A target density for Mg4TeSe3 (R3m) and the biaxial strain in the (0001) plane that yields it

This search concerns Mg4TeSe3 (R3m). We want its density to come to 3.33 g/cm³, within 0.01 g/cm³, by choosing the biaxial strain in the (0001) plane. Each setting is calculated with RPBE in VASP 6.6.1. Only a fixed set of settings is available. These are -3, -2, -1 and 0 %.

We begin with −1 %. This gives 3.28 g/cm³.

Our value is too low. It is known that stretching a crystal usually lowers its density. This points to −2 % as the next setting. With −2 %, the value is 3.33 g/cm³. The tolerance is met. The search took two runs in total.